### A crystal with the wanted band gap among crystals that contain indium

The task is to find, among 11 crystals that contain indium, one with a band gap of 1.421 eV within 0.060 eV. The band gap is calculated with r2SCAN in GPAW 26.7.0, candidate by candidate. The mean atomic mass of each candidate is already known:

\begin{tabular}{lrr}
\hline
candidate & structure & mean atomic mass (u) \\
\hline
In2Sn & antifluorite & 116.12 \\
Na3In2CoO6 & C2/m & 37.79 \\
La2GaIn & P4/mmm & 115.59 \\
AlIn3As4 & P-43m & 83.89 \\
Al8In2Sb2As3P5 & Cm & 53.43 \\
LiIn2Rh & Heusler & 84.87 \\
GaIn5As6 & Pmm2 & 91.11 \\
InW6Sn & Pm-3 & 167.07 \\
Sc2InN3 & P-3m1 & 41.13 \\
InAs & NiAs type & 94.87 \\
In8Te6SeS & Cmm2 & 112.20 \\
\hline
\end{tabular}

Among crystals that contain indium, a higher mean atomic mass has mostly gone with a smaller band gap in earlier results, and the choice follows this.

Starting with GaIn5As6, we obtain a band gap of 0.153 eV.

This is too low, so next is a crystal with a lower mean atomic mass: Na3In2CoO6, with 37.79 u. It gives 2.162 eV.

A linear estimate from the last two results places the target near a mean atomic mass of 57.46 u. The closest remaining candidate is Al8In2Sb2As3P5, at 53.43 u, which gives 0.755 eV.

A straight line through the last two results meets the target at a mean atomic mass of about 46.03 u, so we calculate Sc2InN3, the nearest remaining at 41.13 u, and get 1.419 eV.

This crystal fits the target within tolerance, so the search stops here.